**The biaxial strain in the (001) plane at which WMoO6 (Pmm2) reaches a given in-plane stress**

The question here is what biaxial strain in the (001) plane brings the in-plane stress of WMoO6 (Pmm2) to -4.581 GPa, within 0.900 GPa. Runs with PBE in VASP are used to find it. Within this data set, results can only be looked up at -2.4, -1.2, +1.2 and +2.4 %.

At +1.2 %, the first calculation gives 4.950 GPa. The current value is too high, and more stretching needs more tensile stress. The search therefore moves to -2.4 %, which gives -8.399 GPa. From a straight line through the last two points, the target lies at about -1.4 %. The run at -1.2 %, which is closest to that, gives -4.675 GPa. Since this falls within the tolerance, the search is complete.

The table below lists all of the runs described above, in the order in which they were made.

| strain (%) | in-plane stress (GPa) |
|---|---|
| 1.2 | 4.950 |
| -2.4 | -8.399 |
| -1.2 | -4.675 |